Among 12 films that contain zinc, we searched for one with a band gap of 0.593 eV to within 0.100 eV. Each candidate was calculated in turn with PBEsol as implemented in Quantum ESPRESSO.

The mean nearest-neighbour distance of each candidate is known from earlier calculations and is listed below.

```
candidate        crystal structure                     film  mean nearest-neighbour distance (Å)
La2ZnCd(110)                     –  11 Å, Zn at the surface                               3.1962
Zn5Se2S3(11-20)                R3m                    3.9 Å                               2.2758
ZnSnSb2(110)                 I-42d                    4.4 Å                               2.6534
Zn2SeS(10-10)               P6_3mc                   10.1 Å                               2.2994
CaZnAg(001)                   C2/m                   15.9 Å                               2.7596
TiZn(110)                CsCl type                    8.8 Å                               2.6894
Zn2CdAgPt4(110)                  –   8 Å, Ag at the surface                               2.6188
ZnTl2GeSe4(100)              I-42m                   11.9 Å                               2.5972
Zn2NCl(010)                 Pna2_1                   10.9 Å                               1.9738
TiZnO3(0001)                   R-3                    9.2 Å                               1.8860
MgZn3O4(010)                    Cm                    6.5 Å                               1.9035
Zn3W3Se4O8(001)                  –   7 Å, Se at the surface                               1.9993
```

Among films that contain zinc, a larger mean nearest-neighbour distance mostly goes with a smaller band gap, according to earlier results. We use this to guide the search.

We started with TiZn(110), which gave 0.000 eV. With the result below the target, we turned to ZnTl2GeSe4(100), whose mean nearest-neighbour distance of 2.5972 Å is smaller. It yielded 0.588 eV. It is therefore the crystal that was looked for. The search required two runs.